## Search over thickness of a film with (001) faces for a chosen electron affinity of Na4SnS4 (P-42_1c)

For Na4SnS4 (P-42_1c), the thickness of a film with (001) faces giving an electron affinity of 3.853 eV, to within 0.020 eV, was sought through a series of calculations with PBEsol in GPAW. The available settings were limited to 3.5, 6.9, 10.4 and 13.9 Å, and no runs were made at other values.

The search began at 10.4 Å, where the calculation gave 3.805 eV. Because the value was too low and the direction of change was not yet known, 6.9 Å was tried next, with a result of 3.795 eV. That step had been in the wrong direction, and the search turned to 13.9 Å, where the result was 3.846 eV. The result lay within the tolerance around the target of 3.853 eV, so no further run was made.